## Screening of crystals of two elements for a target value of mean nearest-neighbour distance

A crystal with a mean nearest-neighbour distance of 2.36 Å, within a tolerance of 0.02 Å, is sought among 10 crystals of two elements. Calculations are performed one crystal at a time, with sX-LDA in VASP 6.6.1.

The mean atomic mass is known for all candidates, as shown in the table.

| candidate | mean atomic mass (u) |
|---|---|
| AlS (P6_3/mmc) | 30 |
| InS (P6_3/mmc) | 73 |
| AgAu (CsCl type) | 152 |
| AlSb (NiAs type) | 74 |
| SnS2 (P6_3mc) | 61 |
| PtS2 (P6_3mc) | 86 |
| PtS2 (CdI2 type) | 86 |
| Hf3Pt (Pm-3n) | 183 |
| ZrS2 (CdI2 type) | 52 |
| Y2O3 (P-3m1) | 45 |

For crystals of two elements, earlier results indicate that the mean nearest-neighbour distance is mostly larger where the mean atomic mass is higher. The candidates are chosen on this basis.

The search begins with Hf3Pt, giving 2.71 Å. Since the value was above the target, PtS2 (P6_3mc) was tried next, with a lower mean atomic mass of 86 u. The result was 2.35 Å. This crystal reproduces 2.36 Å within the tolerance and is therefore the one that was looked for.